At which biaxial strain in the (010) plane does the in-plane stress of Au2PbP2 (Cmcm) come to −1.0 GPa, within 0.2 GPa? Runs with PET-OMat-S in UPET were made to find out. Runs were possible only at the following settings: -1.5, -0.75, +0.75 and +1.5 %.

At +0.75 %, the first run gave 1.1 GPa.

The value so far was too high. Since more stretching needs more tensile stress, the next run used −1.5 %, which gave −2.3 GPa.

From the last two runs, a linear estimate pointed to about −0.64 %. At −0.75 %, the nearest setting available, the result was −1.1 GPa.

The result fell within the tolerance, and no further runs were needed.